The question addressed is which pressure gives Hf5NbCN5 (P3m1) a lattice parameter c of 15.3832 Å to within 0.0100 Å. The answer comes from a series of PET-OMat-S calculations in UPET. Runs are possible only at the following settings: 0, 4, 8 and 16 GPa.

The first run, at 8 GPa, gives 15.5205 Å. The value obtained so far is too high. Because pressure usually shortens the lattice parameters, the search moves to 16 GPa, which gives 15.3833 Å. The result is within the tolerance, so the workflow accepts it and stops the search.